The question was at which biaxial strain in the (001) plane the in-plane stress of YS (rock salt) reaches -2.027 GPa, to within 0.400 GPa. I've tried to answer it with PET-OMAD-S calculations in UPET. I should mention that I'm limited to -1.6, -0.8, +0.8 and +1.6 %, and runs at any other setting aren't possible.

I started at -1.6 %, which gave -4.677 GPa. So far the value had come out too low. As more stretching needs more tensile stress, the sensible next step was -0.8 %, and that run gave -2.215 GPa. That falls within the tolerance, so no further runs were needed.